Target Fermi velocity of TaB2 (P6/mmm): determination of the required pressure

Sought is the pressure at which TaB2 (P6/mmm) has a Fermi velocity of 8.848 ×10⁵ m/s, within 0.010 ×10⁵ m/s. Calculations with PBEsol in CP2K 2026.2 are used. Calculations can be carried out only at 0, 2, 4 and 8 GPa.

The calculation at 0 GPa yields 8.788 ×10⁵ m/s. A result below the target was obtained at the very first setting, which lay at one end of the range. Only one direction was therefore left open, and 4 GPa was run next, giving 8.918 ×10⁵ m/s. A linear estimate from the last two runs puts the target near 1.8 GPa. At 2 GPa, the closest setting available, 8.854 ×10⁵ m/s is obtained. This is within the tolerance, and the search ends.